**Crystals that contain hafnium screened by band gap**

Among 9 crystals that contain hafnium, a crystal with a band gap of 6.3 eV, within 0.2 eV, was sought. Candidates were calculated one after another with HSE06 in VASP. Before these calculations, all structures had been relaxed using r2SCAN.

The known values of mean atomic mass for the candidates were:

```
candidate     structure  mean atomic mass (u)
ZrHfN2             C2/m                  74.4
BaHfAl2O6           R32                  46.6
Y2Sc2ZrHfO10         Cm                  43.6
HfTiO              P2/m                  80.8
Hf2SnPb3O9         Amm2                  82.8
HfGeO4             Cmmm                  52.5
HfTlIrRu          F-43m                 169.0
Ba2HfTiO6          P4mm                  59.7
LiHf2FeO6          Amm2                  51.6
```

For crystals that contain hafnium, earlier results showed that the band gap was mostly smaller where the mean atomic mass was higher. The search made use of this.

Calculation began with HfGeO4, whose band gap came out at 3.4 eV. The value lay below the target. BaHfAl2O6, with a lower mean atomic mass of 46.6 u, was calculated next and gave 4.7 eV. A result that low called for a lower mean atomic mass. The next candidate, Y2Sc2ZrHfO10, with a mean atomic mass of 43.6 u, gave 6.2 eV. This crystal was the one sought, and no further candidates were examined.